Among 11 crystals with the half-Heusler structure, we want one whose Debye temperature is 590.0 K, within 9.0 K. The Debye temperature comes from PET-OMAD-S calculations in UPET, one crystal at a time.

For each candidate, the volume per atom is known from earlier work. Here are the values.

\begin{tabular}{lr}
\hline
candidate & volume per atom (Å³) \\
\hline
ZrAlAu & 20.4 \\
ZrPdSn & 20.9 \\
NbFeAs & 15.0 \\
MgCuSb & 19.5 \\
YPtAs & 21.3 \\
MgAgSn & 22.3 \\
ZrNiSn & 18.6 \\
YPtSb & 23.2 \\
AlGaAu & 18.3 \\
VCoSi & 12.9 \\
HfNiGe & 16.2 \\
\hline
\end{tabular}

Among crystals with the half-Heusler structure, the Debye temperature is mostly lower where the volume per atom is larger. This is known from earlier results. We choose candidates with it in mind.

For YPtAs, the first candidate, the Debye temperature is 240.2 K. This is too low. So we pick a crystal with a smaller volume per atom: VCoSi, with 12.9 Å³. It gives 587.7 K. This is the crystal we were looking for.